We look for the share of Cs replaced by Rb that brings the band gap of Cs2PtCl6 (Fm-3m) to 2.11 eV, allowing a deviation of 0.01 eV. The runs are r2SCAN calculations carried out in VASP 6.6.1. Calculations are available only at 0, 25, 50, 75 and 100 %, so the answer has to be chosen from among these settings.

The search opens with a run at 25 %, which gives 2.22 eV. Since the result is too high and a single point gives no direction, a second run at 50 % is needed. It yields 2.20 eV.

The direction was right, but the step was too small. Going on to 75 % yields 2.14 eV. We are closer but not yet there, so the next run goes further, to 100 %, and gives 2.11 eV. That is close enough to the target, and the search is complete after four runs.